## Crystals that contain zinc: search for a crystal with the required minimum optical phonon frequency

Among 12 crystals that contain zinc, a crystal with a minimum optical phonon frequency of 85.88 cm⁻¹ (tolerance 4.00 cm⁻¹) was sought. Each candidate was calculated in turn with PET-OMAD-S in UPET.

The volume per atom of each candidate was already known from earlier calculations and is listed below.

```
candidate	volume per atom (Å³)
ZnCd4Se2S3 (Imm2)	24.74
ZnHgSe2 (Pmn2_1)	25.31
Zn3Hg3Se5S (P3m1)	24.90
TiZnCdSe4 (I-4)	25.29
ZnIn2S4 (I-4)	23.44
Sc2ZnSnN4 (Pm)	13.77
KZnF3 (cubic perovskite)	13.32
Zn2GePbO6 (R3)	10.98
ZnInGe (half-Heusler)	22.11
SrZn2P2 (P-3m1)	19.88
LuZnAlC2 (P-4m2)	13.83
ZnPt (P4/mmm)	13.94
```

The candidates were ordered using a trend found in earlier results for crystals that contain zinc: those with a larger volume per atom mostly had a lower minimum optical phonon frequency.

1. Run one was done for KZnF3 and gave 115.37 cm⁻¹.
2. Too high. The next candidate, ZnPt, had a larger volume per atom (13.94 Å³) and gave 157.16 cm⁻¹.
3. Against expectation from the volume per atom, the result for ZnPt moved away from the target. The search was continued. With the result too high, the search moved to a larger volume per atom: ZnIn2S4 (23.44 Å³), which gave 79.43 cm⁻¹.
4. By linear estimate, the target corresponded to a volume per atom of about 22.65 Å³. ZnInGe was the closest remaining match at 22.11 Å³ and gave 83.43 cm⁻¹.

This crystal matched the requirement, and the search ended after four runs.